The target is a minimum direct gap of 2.704 eV, with a tolerance of 0.200 eV. There are 14 crystals of space group R3 to choose from. We calculate them one at a time, with WC in GPAW. Keep in mind how the structures were prepared. They were relaxed earlier with PBEsol.

We already know the mean atomic mass of each candidate. They are shown in the table below.

| candidate | mean atomic mass (u) |
|---|---|
| AlGa5P6 | 47 |
| NaLiTa2O6 | 49 |
| LiTa2AuO6 | 66 |
| SiGeSn2O6 | 43 |
| Li7TaO6 | 23 |
| AlGa5As6 | 69 |
| Al3GaO6 | 25 |
| NaLiBi2O6 | 54 |
| LuAlGa2O6 | 44 |
| AlGa2InO6 | 38 |
| LiTa2CuO6 | 53 |
| Sc2AlGaS6 | 38 |
| Mg2SiGeO6 | 25 |
| KLiBi2O6 | 56 |

Earlier results for crystals of space group R3 show a trend. Those with a higher mean atomic mass mostly have a smaller minimum direct gap. We use this to guide our choice.

1. We start with NaLiBi2O6. The calculation gives 0.733 eV.
2. The value lies below the target. The next candidate should have a lower mean atomic mass. AlGa2InO6 has 38 u, and it gives 2.823 eV.

The target is reached with AlGa2InO6. Its calculated value is 2.823 eV. We used two runs in total.